Here the target is an electron affinity of 3.9 eV, within 0.1 eV. There are 14 films with (11-20) faces to choose from. We work through them one at a time with AM05 in SIESTA. The geometries come from an earlier relaxation with r2SCAN.

The table shows the band gap for every candidate, taken from earlier calculations.

| candidate | crystal structure | film | band gap (eV) |
|---|---|---|---|
| LaLuO3(11-20) | P3m1 | 3.7 Å | 3.3 |
| Cd4TeS3(11-20) | R-3m | 7.8 Å | 0.4 |
| CdSnPbTe3(11-20) | P3m1 | 4.4 Å | 0.9 |
| Al4GaAsP4(11-20) | R3m | 7.8 Å | 1.3 |
| WO3(11-20) | P6/mmm | 12.4 Å | 0.6 |
| Ca2PI(11-20) | R-3m | 4.3 Å | 2.1 |
| LiNbO3(11-20) | R3c | 10.3 Å | 3.1 |
| CdPbTeS(11-20) | R3m | 4.2 Å | 1.8 |
| Cd5SeS4(11-20) | R3m | 6.2 Å | 1.9 |
| AlGa4P5(11-20) | R3m | 7.7 Å | 1.2 |
| Zn2Cd3Se2S3(11-20) | R3m | 6.1 Å | 2.1 |
| Al2InPN2(11-20) | P3m1 | 5.2 Å | 0.6 |
| MnZn4Se5(11-20) | R3m | 6.1 Å | 0.7 |
| Ti2Pt2SiGe(11-20) | R3m | 10.4 Å | 0.2 |

For films with (11-20) faces, earlier results link band gap and electron affinity. Where the band gap is larger, the electron affinity is mostly smaller. That steers the search. LaLuO3(11-20) comes first. Its electron affinity is 0.9 eV. The value falls short. We choose CdSnPbTe3(11-20) next, since its band gap, 0.9 eV, is smaller. It gives 3.9 eV. That is the crystal we wanted. It took two runs.